### Finding the share of Sb replaced by As that gives Al3GaSb3P (Amm2) a chosen lattice parameter c

We want the share of Sb replaced by As that brings the lattice parameter c of Al3GaSb3P (Amm2) to 12.05 Å. A deviation of up to 0.04 Å is accepted. The runs use PBE, in Quantum ESPRESSO 7.5. The available settings are 0, 33.3, 66.7 and 100 %. No others can be run.

At 33.3 %, the starting point, the value is 11.82 Å.
The value is below the target. To find out which way to move, we add a run at 0 %. This gives 12.07 Å.
That lies within the tolerance. The search is complete after two runs.
To hit 12.05 Å exactly, one would need about 2.7 %, by interpolation between the runs.